Target for this series: a lattice parameter a of 4.05 Å for BaSrHf2O6 (P4/mmm), within 0.01 Å, by adjusting the pressure. Calculations are done with PBEsol in the unnamed code. It should be recorded that runs were possible at 0, 2.5, 5, 7.5 and 10 GPa and at no other settings.

Starting at 0 GPa, the calculation yielded 4.13 Å. It is known that pressure usually shortens the lattice parameters. As the present value is too high, the search moved to 5 GPa, which gave 4.09 Å.

A linear estimate from the last two results places the target near 10.0 GPa. The run at 10 GPa, the closest setting available, gave 4.06 Å. The target is thus met within the tolerance, and the search concludes.